Ga5As3P2 (R3m): finding the strain along [11-20] under uniaxial stress that gives the wanted volume per atom

This page records a search for the strain along [11-20] under uniaxial stress that brings the volume per atom of Ga5As3P2 (R3m) to 21.775 Å³ (tolerance 0.010 Å³), using PBEsol in VASP. I have 0, +0.75, +1.5 and +2.25 % to choose from when setting up runs, and nothing in between.

Starting at 0 %, I get 21.601 Å³. The result so far is too low. Since stretching a crystal usually gives it more volume, I moved to +1.5 %, which gives 21.773 Å³. That is within the tolerance, so the search ends here.